**Searching films that contain platinum for a target maximum atomic spin moment**

In this example we search 9 films that contain platinum for a maximum atomic spin moment of 1.885 μB, allowing 0.090 μB, and we calculate the maximum atomic spin moment of one candidate at a time with LDA in VASP. Each candidate's density of states near the Fermi level is already available from earlier calculations, and the table below sets these values out.

| candidate | crystal structure | film | DOS within 0.2 eV of the Fermi level (states/eV per atom) |
|---|---|---|---|
| Ni6Pt(100) | C2/m | 5.0 Å | 1.85 |
| NiPt(11-20) | R-3m | 5.3 Å | 1.93 |
| Ni2Pt(100) | I4/mmm | 5.3 Å | 2.03 |
| Fe2Co3Pt(110) | – | 12 Å, Pt at the surface | 0.99 |
| Fe3CoNiPt(11-20) | P3m1 | 4.0 Å | 1.02 |
| Co2Pt3Ir(11-20) | – | 8 Å, Ir at the surface | 1.52 |
| Co2NiPt3(11-20) | – | 8 Å, Ni at the surface | 1.49 |
| Mn5Ga3Pt2(110) | – | 9 Å, Pt at the surface | 0.72 |
| FeCo2Pt3(11-20) | – | 8 Å, Fe at the surface | 1.26 |

Within films that contain platinum, earlier results show that a smaller maximum atomic spin moment is mostly found together with a higher density of states near the Fermi level, and we let this guide the choice.

The search opens with NiPt(11-20), whose calculated maximum atomic spin moment is 0.823 μB.

To raise the result, a candidate with a lower density of states near the Fermi level is selected: Co2NiPt3(11-20) (1.49 states/eV per atom), giving 1.794 μB.

Since the value is too low, the search turns to a lower density of states near the Fermi level, choosing FeCo2Pt3(11-20) (1.26 states/eV per atom). It gives 2.989 μB.

At this point the search can go no further. The rule we have followed, together with what the calculations have shown, puts the density of states near the Fermi level of the wanted crystal somewhere between 1.26 states/eV per atom and 1.49 states/eV per atom, yet none of the remaining candidates lies there. Of everything computed in the three runs, the value for Co2NiPt3(11-20) came closest, at 1.794 μB.